# A search of crystals of space group Pmn2_1 for a given band gap

Calculations with r2SCAN in VASP are used to search 8 crystals of space group Pmn2_1 for one with a band gap of 1.1 eV, within 0.1 eV. Only one candidate is calculated at a time. Before the values were computed, the structures were relaxed with PBEsol.

For all candidates, the mean atomic mass is known in advance. The values are as follows.

| candidate | mean atomic mass (u) |
|---|---|
| CdSeO4 | 42.6 |
| NiPtSi2 | 77.5 |
| HfWO5 | 63.2 |
| HfMnSi2 | 72.4 |
| CdSO4 | 34.7 |
| CdTeO4 | 50.7 |
| FePCl | 40.8 |
| SiSnPbC | 91.5 |

Among crystals of space group Pmn2_1, a higher mean atomic mass has mostly been found to go with a smaller band gap. The choice of candidates is guided accordingly.

CdTeO4 is calculated first. The result is 1.8 eV. As the result is too high, HfWO5 is taken next, its mean atomic mass of 63.2 u being higher. The calculation gives 1.0 eV. This crystal is therefore the one sought, and the search is ended.